**Adjusting biaxial strain in the (10-10) plane to reach a chosen volume per atom in Cd (hcp)**

I wanted to find the biaxial strain in the (10-10) plane at which the volume per atom of Cd (hcp) reaches 21.143 Å³, within 0.030 Å³, using PET-OMAD-S calculations in UPET. Calculations can be carried out at -1.5, -0.75, 0, +0.75 and +1.5 % and at no other setting.

I began with a run at 0 %, which gave 20.973 Å³. At this point the result is too low. I know that stretching a crystal usually gives it more volume, so the next setting to try is +1.5 %. It gave 21.309 Å³.

From a straight line through the last two runs I expected the target near +0.76 %. The run at +0.75 %, the nearest setting, gave 21.126 Å³. The result lies within the tolerance of the target, so no further runs are needed.

The table below lists all runs described above in the order in which I made them.

```
strain (%)  volume per atom (Å³)
0                         20.973
1.5                       21.309
0.75                      21.126
```